**Finding the share of P replaced by S that gives Mg2Si2AsP3 (C2) the wanted distance to the site's neighbours**

The aim is to find the share of P replaced by S at which Mg2Si2AsP3 (C2) reaches a distance to the site's neighbours of 2.48 Å, to within 0.01 Å. We use r2SCAN calculations, run in the unnamed plane-wave code. Calculations are only available at the following settings: 0, 4.17, 6.67 and 16.67 %.

The starting point is 6.67 %, with a result of 2.46 Å.

The value is too low. With a single run we cannot yet tell the direction, so the next run is at 16.67 %, which gives 2.48 Å.

With that, the result is within the tolerance and the search is done.